Search among 11 crystals that contain magnesium for a formation energy of −1.1117 eV/atom (tolerance 0.0600 eV/atom). Each candidate run separately, MACE-MPA-0 in MACE. Earlier calculations give the following volume per atom for the candidates.

| candidate | structure | volume per atom (Å³) |
|---|---|---|
| MgZnTe2 | P-4m2 | 32.218 |
| SrMgNb2O6 | P4/mmm | 13.228 |
| Y2MgSe4 | spinel | 28.786 |
| Mg3Si2GeSb6 | P31m | 32.245 |
| MgSnPbSe3 | P3m1 | 26.346 |
| Mg3Hg3Se4S2 | Cm | 27.761 |
| MgCdSn2Se4 | Cmmm | 25.214 |
| RbMg4As2P | P4/mmm | 25.491 |
| MgSiN2 | R-3m | 8.656 |
| LiMgHBr2 | P2/m | 20.675 |
| Mg3Zn4O7 | Cm | 12.318 |

Earlier results for crystals that contain magnesium show that a larger volume per atom mostly goes with a higher formation energy. This guides the choice of candidates here. Run 1, MgSnPbSe3: formation energy −0.7122 eV/atom. Too high, so the search moves to a smaller volume per atom. LiMgHBr2, with 20.675 Å³, gives −1.1247 eV/atom. This is the crystal sought. Search closed.